Screening crystals that contain magnesium for a target shear modulus

This section follows a search through 10 crystals that contain magnesium for a shear modulus of 33.1 GPa, with a tolerance of 3.0 GPa, where each candidate was calculated in turn with PBEsol in the unnamed code.

Previous calculations supply the formation energy for all candidates, listed in the table that follows.

| candidate | structure | formation energy (eV/atom) |
|---|---|---|
| MgZnO2 | Cmmm | -2.04 |
| Mg2TiSnO6 | R3 | -2.57 |
| Mg4SiSnO8 | F-43m | -2.54 |
| MgSn2As2 | R-3m | -0.25 |
| Na2Mg2SbP | Cm | -0.38 |
| SrMgGe | P-6m2 | -0.41 |
| Mg4ZnO5 | Immm | -2.49 |
| MgZnGeS4 | Imma | -0.65 |
| Mg4BeSe5 | I-4 | -1.11 |
| Mg2ZnCd2Te5 | R3m | -0.55 |

Earlier results for crystals that contain magnesium show that those with a higher formation energy mostly have a lower shear modulus, and this guided the choice of candidates.

1. The first calculation, for Na2Mg2SbP, gives a shear modulus of 13.8 GPa.
2. As the result falls short of the target, Mg4BeSe5, with a lower formation energy of -1.11 eV/atom, is calculated next and gives 19.2 GPa.
3. Being too low, the result leads to MgZnO2, a candidate with a lower formation energy of -2.04 eV/atom. Its calculation gives 33.6 GPa.

This is the crystal the search was looking for, so no further candidates were examined.